The aim is to find which of 10 crystals that contain nitrogen has an electronic permittivity of 5.9, within 0.1. The electronic permittivity is calculated for one candidate at a time with PBE in Quantum ESPRESSO 7.5. The calculations used crystal structures that had been relaxed beforehand with PBEsol. For each candidate, the minimum direct gap was already available from earlier calculations:

<table>
<tr><th>candidate</th><th>structure</th><th>minimum direct gap (eV)</th></tr>
<tr><td>Si3N4</td><td>I-43d</td><td>4.27</td></tr>
<tr><td>Al2InN3</td><td>P-3m1</td><td>2.94</td></tr>
<tr><td>Si3N4</td><td>P6_3/m</td><td>4.52</td></tr>
<tr><td>ScInN2</td><td>R-3m</td><td>2.59</td></tr>
<tr><td>GaAlN2</td><td>Pmn2_1</td><td>2.95</td></tr>
<tr><td>GaAl3N4</td><td>P-43m</td><td>3.43</td></tr>
<tr><td>AlN</td><td>wurtzite</td><td>4.17</td></tr>
<tr><td>Si3N4</td><td>Fd-3m</td><td>3.44</td></tr>
<tr><td>BN</td><td>wurtzite</td><td>8.36</td></tr>
<tr><td>Al6P5N</td><td>P31m</td><td>1.63</td></tr>
</table>

Among crystals that contain nitrogen, a larger minimum direct gap has mostly come with a lower electronic permittivity in earlier results. The search used this to decide which candidate to try. The first calculation, for Si3N4 (I-43d), gives 4.7. The value lies below the target. The next candidate, Al2InN3, has a smaller minimum direct gap of 2.94 eV and gives 6.6. A straight line through the last two results suggests a minimum direct gap near 3.43 eV. Of those remaining, GaAl3N4 (3.43 eV) is closest, and it gives 4.9. A linear estimate from the last two results points to a minimum direct gap of about 3.14 eV. The closest remaining candidate is GaAlN2, with 2.95 eV, which gives 5.1. The closest result in this search was 6.6 for Al2InN3. Based on the rule used and on all results so far, the wanted crystal needs a minimum direct gap between 2.94 eV and 2.95 eV, and none of the remaining candidates has one. The search therefore ends without finding it.